Matching of a target refractive index within a set of crystals of space group I-42d

Among 8 crystals of space group I-42d, the one with a refractive index of 1.79, within 0.04, is sought. The refractive index is calculated for one candidate at a time with PBEsol in VASP.

For each candidate, the band gap has been obtained in earlier calculations. These values are collected in the table below.

| candidate | band gap (eV) |
|---|---|
| Mg2TiO4 | 4.28 |
| CO2 | 7.55 |
| LiInS2 | 2.18 |
| LiInTe2 | 1.46 |
| MgCdTe2 | 1.50 |
| LiYS2 | 2.83 |
| AlCuS2 | 1.76 |
| Ga2SiS | 1.32 |

For crystals of space group I-42d, a larger band gap has been found in earlier results to go mostly with a lower refractive index, and the selection was guided accordingly.

1. The search is started with LiInTe2, which gives 2.71.
2. A crystal with a larger band gap is required because the result lies above the target. Mg2TiO4, with a band gap of 4.28 eV, is calculated next and gives 1.81.

As this value lies within the tolerance of the target, the search among the crystals was concluded with this candidate.